Picking a crystal with a set Debye temperature from crystals of space group Imm2

This brief searches 9 crystals of space group Imm2 for one whose Debye temperature is 222 K, to within 5 K. Each candidate is calculated in turn with Stillinger-Weber, using LAMMPS.

Already available for all candidates is the mean atomic mass, shown in the table.

```
candidate,mean atomic mass (u)
Hg3SeS2,124.14
Cd3SeS2,80.05
Zn3Hg2Se5,99.22
ZnCd2S3,64.40
Zn7Se6S,68.82
ZnCdHgSe3,102.55
Zn5TeSe3S,72.35
Zn3SeS2,56.54
Cd2Hg3Te3Se2,136.73
```

Earlier results for crystals of space group Imm2 show that those with a higher mean atomic mass mostly have a lower Debye temperature. This guides the choice of candidates.

We start with Zn5TeSe3S, which gives 289 K. The result lies above the target. The next candidate therefore has a higher mean atomic mass: ZnCdHgSe3, at 102.55 u, which gives 220 K. The result is close enough to 222 K, so this crystal is the one the search was looking for.